This section describes a search for the strain along [0001] under uniaxial stress that brings the density of CoRu (P3m1) to 11.174 g/cm³, with a tolerance of 0.007 g/cm³. All runs use PBEsol in VASP 6.6.1. Calculations can be performed only at -0.8, 0, +0.8 and +1.6 %.

A first calculation at 0 % yields 11.126 g/cm³.

The next setting is −0.8 %, since the value so far is too low and stretching a crystal usually lowers its density. The run with −0.8 % returns 11.173 g/cm³.

This result is accepted as within the tolerance, and the search is concluded.